**Which of the crystals that contain lithium reaches the wanted density**

Which of 11 crystals that contain lithium has a density of 2.9 g/cm³, within 0.2 g/cm³? The candidates were calculated one at a time with PET-OMAD-S in UPET to answer this. For every candidate, the table below gives the mean atomic mass, which was known beforehand.

```
candidate          mean atomic mass (u)
LiAlPCl (R3m)                     25.09
Li2NbBiO6 (R-3)                   41.18
LiSc2Pt (Heusler)                 72.98
LiInO2 (I4_1/amd)                 38.44
Li6ZnCu (P-6m2)                   21.32
LiB2C4 (Amm2)                     10.94
Li2TaSbO6 (P4/m)                  41.26
NaLi7Se4 (P-43m)                  32.29
LiAlAg2 (Heusler)                 62.42
CsLi3F4 (Pm-3m)                   28.72
Li8SO3 (Pm-3m)                    11.30
```

For crystals that contain lithium, previous results indicate that the density is mostly higher when the mean atomic mass is higher, and the search made use of this.

The first candidate is LiAlAg2, whose density comes out as 6.8 g/cm³. Since the result lies above the target, the next candidate has a lower mean atomic mass. It is CsLi3F4, at 28.72 u, and it gives 2.9 g/cm³. The value is close enough to 2.9 g/cm³ to identify this crystal as the one sought, after two runs.